Which of 15 crystals of space group P3m1 has a minimum direct gap of 1.893 eV, within 0.100 eV? To find out, we calculate the minimum direct gap with PBEsol in PySCF, one candidate at a time. Before these calculations, the structures had been relaxed with another method, PBE.

For each candidate we already know the mean atomic mass, as the following table shows.

```
candidate   mean atomic mass (u)
ZnHgS2                        83
Zn2CdHgS4                     72
SiGe                          50
ZnCd2Te3                     112
ZnPbSe2                      108
ScInN2                        47
GeSn2Te2Se                   107
ScGaInN3                      45
La2YScO6                      51
AlGaBN3                       25
La2LuYO6                      64
ScAlN2                        25
Hg2PbSeS2                    125
GaAlN2                        31
Y2GaN3                        48
```

For crystals of space group P3m1, earlier results show that the mean atomic mass and the minimum direct gap mostly move in opposite directions, so that a higher mean atomic mass goes with a smaller minimum direct gap. We used this trend to pick the next candidate.

We begin the search with Y2GaN3 and obtain a minimum direct gap of 0.871 eV. The result is below the target. Following the rule of thumb, we turn to a lower mean atomic mass and try AlGaBN3 (25 u), which gives 3.208 eV. That lies above the target, so we move to ScGaInN3, which has a higher mean atomic mass of 45 u. The calculation gives 1.460 eV. That is too low. The next candidate should have a lower mean atomic mass, so we choose GaAlN2, with 31 u, and obtain 2.603 eV. In all, four runs were made. Read together with the rule behind the search, their results put the mean atomic mass of the wanted crystal between 31 u and 45 u. No remaining candidate has a mean atomic mass in that range, so the search ends without a result. The closest was ScGaInN3, at 1.460 eV.